Choosing the pressure that gives ScFe5 (P6/mmm) a target lattice parameter a

The task in this exercise is to find the pressure that brings the lattice parameter a of ScFe5 (P6/mmm) to 4.7747 Å, to within 0.0030 Å, using SevenNet-l3i5 as implemented in SevenNet. Calculations are available only at the following settings: 0, 2, 4 and 6 GPa.

A first calculation at 2 GPa returns 4.8134 Å. So far the result is too high. We know that pressure usually shortens the lattice parameters. Following that, the next run uses 6 GPa and yields 4.7749 Å. Since this result is within the tolerance of the target, no further run is needed.